## Choosing the biaxial strain in the (0001) plane for a wanted minimum direct gap of SiGe (wurtzite)

The minimum direct gap of SiGe (wurtzite) should come to 0.960 eV, within 0.040 eV. Runs with PBE0 in PySCF search for the biaxial strain in the (0001) plane that gives it. All crystal structures had been relaxed with another method, r2SCAN, before these runs. Settings are limited to 0, +1.5, +3 and +4.5 %.

At 0 %, the first run gives 1.839 eV.
Because the first run already sits at the end of the available range and its result is too high, the search continues on the one remaining side with +3 %, which yields 1.247 eV.
The linear estimate from the last two runs is about +4.5 %, so the next run is at +4.5 %, the nearest setting: 0.956 eV.
With this result inside the tolerance, the search is complete.

All runs described above, in the order they were made:

```
strain (%)  minimum direct gap (eV)
0                             1.839
3                             1.247
4.5                           0.956
```